### Searching films that contain aluminium for a target ionisation energy

We search 12 films that contain aluminium for one with an ionisation energy of 6.0 eV within 0.1 eV, calculating the ionisation energy with HSE06@PBE in GPAW for one candidate at a time. We use crystal structures that were previously relaxed with PBEsol.

Earlier calculations provide the band gap for every candidate, as the following table shows.

| candidate | crystal structure | film | band gap (eV) |
|---|---|---|---|
| AlPO4(100) | I-4 | 7.6 Å | 5.60 |
| AlIn2N3(100) | Cmc2_1 | 15.3 Å | 1.89 |
| AlInAs2(11-20) | R3m | 8.3 Å | 1.78 |
| AlGa4InAs6(010) | Cm | 6.1 Å | 0.78 |
| AlB3N4(11-20) | P3m1 | 6.7 Å | 3.50 |
| Al2In3SbP4(010) | Cm | 6.2 Å | 1.11 |
| Al2InP3(11-20) | P3m1 | 4.0 Å | 2.86 |
| Al2InAs2P(100) | I-4m2 | 6.1 Å | 0.74 |
| Al3Ga2P4N(010) | Cm | 3.7 Å | 3.12 |
| AlGa2InS6(010) | Cm | 5.5 Å | 2.73 |
| Al2GaN3(010) | Imm2 | 9.4 Å | 3.53 |
| TaAlO4(001) | P2/c | 7.3 Å | 4.86 |

The choice follows a trend from earlier results for films that contain aluminium: those with a larger band gap mostly show a higher ionisation energy.

Starting with Al2GaN3(010), we find an ionisation energy of 6.6 eV. This is too high, so we turn to a crystal with a smaller band gap: Al2InP3(11-20), with 2.86 eV, gives 6.3 eV. The straight line through the last two results meets the target at a band gap of about 2.19 eV, so AlIn2N3(100), with 1.89 eV, comes next. It gives 6.0 eV. With this result, the search finds the crystal that matches the target of 6.0 eV.